We look for an elastic constant C11 of 249 GPa, within 10 GPa, among 9 crystals that contain zirconium. The candidates are calculated one after the other with PET-MAD-S 1.6, run in UPET 0.3.1.

We start from values found in earlier calculations. The following table gives the formation energy for each candidate.

| candidate | structure | formation energy (eV/atom) |
|---|---|---|
| ZrHf2Ti2N5 | I4/mmm | -1.923 |
| Zr3Mo3C2N4 | P3m1 | -0.769 |
| Zr3HfCN3 | R3m | -1.774 |
| ZrAuPb2 | P4/nmm | -0.191 |
| Zr2TaNbN4 | P-6m2 | -1.651 |
| ZrHfGeN | R3m | -1.261 |
| ZrHf2C2N | P3m1 | -1.452 |
| Zr10AlGaPb6 | P-31m | -0.496 |
| Zr3Mo3Bi2 | R32 | -0.011 |

A trend from earlier results guides the choice. Among crystals that contain zirconium, those whose formation energy is higher mostly have an elastic constant C11 that is lower.

The first candidate is ZrAuPb2, which gives 87 GPa. That is too low, so next we pick a crystal with a lower formation energy: ZrHfGeN, at -1.261 eV/atom. It gives 257 GPa. The result lies within the tolerance, so we have found the crystal we wanted after two runs.